The question is which biaxial strain in the (001) plane brings the minimum direct gap of CdHg5Te6 (C2) to 1.284 eV, within 0.010 eV. Calculations with GLLB-SC in GPAW answer it. The structures were relaxed beforehand with PBE. Runs are possible only at 0, +1, +2 and +3 %.

The search starts at 0 %. The result is 1.144 eV. The first setting lay at the edge of the range. The resulting value was too low. The search could only continue in one direction. It continued with +1 %. The value there is 1.227 eV. A straight line through the last two results points to roughly +1.7 %. The next run uses +2 %, the nearest setting. It yields 1.289 eV. The result lies within the tolerance. No further runs are needed.